# Search over biaxial strain in the (001) plane for the density of HgPSe3 (C2/m)

The question was at which biaxial strain in the (001) plane the density of HgPSe3 (C2/m) reached 6.29 g/cm³, within 0.01 g/cm³. It was answered with PBE+D3(BJ) calculations in VASP. Runs were available for -1, 0, +1 and +2 %, and only for these.

Starting at 0 %, the calculation returned 6.21 g/cm³. It is known that stretching a crystal usually lowers its density. With the value too low, -1 % was chosen next and gave 6.29 g/cm³. The search ended here, since the result was within the tolerance.